**Picking one of the crystals that contain zirconium by its volume per atom**

In this example we search among 10 crystals that contain zirconium. The goal is a volume per atom of 9.1 Å³, within 0.7 Å³. We run PBE calculations in VASP, one candidate after another.

Before starting, look at the mean atomic mass. The table gives it for all candidates.

```json
[
  {"candidate": "ZrNbTe3 (P2_1/m)", "mean atomic mass (u)": 113.4},
  {"candidate": "ZrSi3N3 (P4mm)", "mean atomic mass (u)": 31.1},
  {"candidate": "Zr2TaGe2 (P-3m1)", "mean atomic mass (u)": 101.7},
  {"candidate": "ZrH4 (P2/m)", "mean atomic mass (u)": 19.1},
  {"candidate": "Ca2Zr2N (I4/mmm)", "mean atomic mass (u)": 55.3},
  {"candidate": "Zr3W3Pb (Pm-3m)", "mean atomic mass (u)": 147.5},
  {"candidate": "Zr2OF2 (P4/mbm)", "mean atomic mass (u)": 47.3},
  {"candidate": "Zr2Zn2N (P-3m1)", "mean atomic mass (u)": 65.4},
  {"candidate": "ZrGa2S2 (P6/mmm)", "mean atomic mass (u)": 59.0},
  {"candidate": "ZrC7 (P-43m)", "mean atomic mass (u)": 21.9}
]
```

We can use earlier results for crystals that contain zirconium. In these, a higher mean atomic mass usually comes with a larger volume per atom. So the mean atomic mass helps us choose.

1. The first candidate is ZrSi3N3. Its volume per atom comes out as 18.0 Å³.
2. The target is lower than this. We move to a crystal with a lower mean atomic mass. That is ZrH4, at 19.1 u. The result is 9.5 Å³.

That is a match. The crystal meets the target of 9.1 Å³, and the search ends after two runs.